The task: find the biaxial strain in its plane that gives WS2 (single layer) a band gap of 1.77 eV, within 0.03 eV. We use PBE in CP2K. The available runs use 0, +0.5, +1 and +2 %, and nothing lies in between.

A first run at 0 % returns 1.83 eV. The search starts at the end of the available range, but the value there is too high. As a result, every remaining candidate lies on one side, and +0.5 % comes next. It yields 1.68 eV. Neither 0 % nor +0.5 % reaches the target within the tolerance, although their results lie on either side of 1.77 eV, and no setting exists between them. The search therefore reports 0 %, the closer of the two, with 1.83 eV. Connecting the two results by a straight line gives about +0.20 % for the target.